Matching a wanted band gap within crystals of four elements

The task is to find, among 9 crystals of four elements, a crystal with a band gap of 3.081 eV to within 0.080 eV. Each candidate is calculated in turn with PBE in ABINIT. The crystal structures used here had been relaxed beforehand with a different method, PBEsol. The mean atomic mass is already known for every candidate and is listed in the table below.

| candidate | mean atomic mass (u) |
|---|---|
| Zr2Mo2C3N (R-3m) | 53.0 |
| Sr2TiTaO6 (P4/mmm) | 50.0 |
| Pb6TeSe2S3 (C2/m) | 135.4 |
| Al2InCu3O6 (C2/m) | 38.0 |
| YScGaAu (P-43m) | 100.1 |
| SiGe2SnO8 (P1) | 35.0 |
| Co2Ni2SiGe (P3m1) | 56.0 |
| K2TaNbO6 (P4/mmm) | 44.8 |
| K2TaNbO6 (Fm-3m) | 44.8 |

The choice of candidates was guided by earlier results for crystals of four elements, in which a higher mean atomic mass mostly came with a smaller band gap. Starting with YScGaAu, the calculated band gap is 0.000 eV. Since the result lies below the target, we turn to a crystal with a lower mean atomic mass, namely SiGe2SnO8 (35.0 u), which yields 3.042 eV. That places it within the tolerance, and the search concludes after two runs.